The aim is to find the biaxial strain in the (001) plane at which the density of MgPbBi2 (P4/mmm) reaches 9.661 g/cm³, within 0.020 g/cm³. This is determined by a series of PBEsol calculations in VASP. Calculations are available only at the following settings: -2.4, -1.2, 0, +1.2 and +2.4 %.

The search begins at 0 %, where the result is 9.536 g/cm³. So far the value is too low. It is known that stretching a crystal usually lowers its density. The search therefore moves to -2.4 %, and the result is 9.730 g/cm³.

Drawing a straight line through the two most recent points, one expects the target at roughly -1.5 %. The run at -1.2 %, the nearest available setting, gives 9.654 g/cm³. This value satisfies the tolerance, and the search therefore ends.